For SrCaCu2O4 (P4/mmm), we search for the biaxial strain in the (110) plane that gives a volume per atom of 11.87 Å³ within 0.03 Å³. The calculations use PBEsol in VASP. Only the settings -3, -2, -1 and 0 % are open to calculation.

The first run, at -1 %, gives 12.07 Å³. The value so far is too high. Since stretching a crystal usually gives it more volume, the next run moves to -3 %, which gives 11.70 Å³. From a linear estimate through the last two runs, the target lies at about -2.1 %. The closest setting we can use is -2 %, which gives 11.88 Å³. This is close enough to the target of 11.87 Å³, which ends the search after three runs.